The aim is to find the biaxial strain in the (100) plane at which SrC2 (I4/mmm) has a volume per atom of 19.093 Å³, to within 0.020 Å³. Calculations use PET-OMat-S in UPET. The available settings are -0.5, 0, +0.5 and +1 %. No other settings can be run.

At +0.5 %, the first run gives 19.392 Å³. The value so far is too high. Since stretching a crystal usually gives it more volume, the next setting is 0 %. It gives 19.243 Å³. From a straight line through the last two points, the target lies at about −0.50 %. The run at −0.5 % gives 19.106 Å³. This lies within the tolerance. The search stops here, after three runs.